The aim is to find the biaxial strain in its plane at which the maximum zone-centre phonon frequency without LO shift of CdIBr (single layer) reaches 156.5 cm⁻¹, to within 0.5 cm⁻¹. The maximum zone-centre phonon frequency without LO shift is calculated with PBEsol in VASP. Calculations are available only at the following settings: -0.8, 0, +0.8 and +1.6 %.

The first run, at 0 %, gives 162.8 cm⁻¹. This is too high, and one run does not show which way to move, so a second run is made at +0.8 %. It gives 159.7 cm⁻¹. A linear estimate from the last two runs puts the target at about +1.63 %. The closest setting available is +1.6 %, and it gives 156.5 cm⁻¹. As this falls within the tolerance, the search is complete.